**Finding the biaxial strain in the (10-10) plane that gives Al5InSb6 (P31m) its target density**

We want the biaxial strain in the (10-10) plane at which the density of Al5InSb6 (P31m) comes to 4.203 g/cm³, give or take 0.010 g/cm³. Calculations with PBE in VASP 6.6.1 should tell us. For this study, runs are limited to -2.4, -1.2, 0, +1.2 and +2.4 %, with nothing in between.

Our first run is at 0 %. It comes out at 4.355 g/cm³.

So far the result is too high. We know that stretching a crystal usually lowers its density, so that points to +2.4 % as the next setting. It gives 4.208 g/cm³. Close enough to the target of 4.203 g/cm³, so we are done after two runs.